Finding the share of Zr replaced by Hf that gives ZrN (NiAs type) the wanted distance to the site's neighbours

The goal is a distance to the site's neighbours of 2.2663 Å for ZrN (NiAs type), within 0.0050 Å. We vary the share of Zr replaced by Hf and calculate each setting with PBEsol in VASP 6.6.1. We can run the calculations only at 0, 5.56, 12.5 and 25 %.

At 12.5 %, the first calculation yields 2.2538 Å. This is too low, and one run does not show which way to go, so we try 5.56 % next. It gives 2.2543 Å. The direction is right but the step falls short. A run at 0 % gives 2.2780 Å. Our runs at 0 % and 5.56 % enclose 2.2663 Å, but both miss it by more than the tolerance, and no setting lies between them. We therefore report 0 % as the closest, with 2.2780 Å. A linear estimate places 2.2663 Å at about 2.7 %.